**CuScO2 (P6_3/mmc): reaching a set minimum direct gap by adjusting biaxial strain in the (0001) plane**

The question for CuScO2 (P6_3/mmc) is at which biaxial strain in the (0001) plane its minimum direct gap reaches 2.321 eV, within 0.006 eV. I am answering it with PBE calculations in FLEUR. Before these calculations, the structures had been relaxed with PBEsol. For this question I am limited to the settings -3, -2, -1 and 0 %, and I cannot place runs between them.

My first calculation was at 0 %. The result is 2.353 eV. Since the first value, taken at one end of the available settings, was too high, the remaining candidates all lie on a single side. Next comes −2 %, and it gives 2.276 eV.

Fitting a line to the last two runs puts the target at about −0.8 %, so I went to −1 % as the nearest setting. It gives 2.318 eV. Since this is within the tolerance, no further runs were needed.